Which of 12 crystals that contain nickel has a Fermi velocity of 4.9 ×10⁵ m/s, within 0.2 ×10⁵ m/s? Candidates are calculated one by one, using PBEsol in GPAW 26.7.0. The table below lists the volume per atom of every candidate, as obtained in earlier calculations.

\begin{tabular}{lr}
\hline
candidate & volume per atom (Å³) \\
\hline
FeCo2Ni (P-6m2) & 10.65 \\
Fe2NiPt (P4/mmm) & 12.22 \\
LiNi2Sn (Heusler) & 12.98 \\
Ni2BrN (P-4m2) & 14.53 \\
ZrGaNi2 (Heusler) & 13.75 \\
InNiSn (half-Heusler) & 19.19 \\
TaNi3 (I4/mmm) & 11.94 \\
ZnNiAuRh (F-43m) & 13.57 \\
InNiCuAg (Pmmm) & 14.50 \\
NiAg3 (P4/mmm) & 15.02 \\
Cd3Ni (Cu3Au type) & 16.98 \\
InNi (R-3m) & 15.67 \\
\hline
\end{tabular}

For crystals that contain nickel, previous results indicate that the Fermi velocity is mostly higher where the volume per atom is larger. The choice of the next candidate follows this trend.

Ni2BrN was calculated first and gives 2.3 ×10⁵ m/s.

This is below the target, so a crystal with a larger volume per atom was chosen next: Cd3Ni, whose volume per atom is 16.98 Å³. It gives 8.5 ×10⁵ m/s.

The straight line through the two latest results meets the target at a volume per atom of about 15.56 Å³. Among the remaining crystals InNi, with 15.67 Å³, is closest, and its result is 6.0 ×10⁵ m/s.

From the last two results, a linear estimate puts the target at a volume per atom of roughly 15.09 Å³. Among those left, NiAg3 is nearest with 15.02 Å³. It yielded 5.4 ×10⁵ m/s.

Outcome: no match found. The guiding rule, taken together with the results so far, places the volume per atom of the required crystal between 14.53 Å³ and 15.02 Å³. No untried candidate lies in that interval. Closest result recorded: NiAg3, with 5.4 ×10⁵ m/s.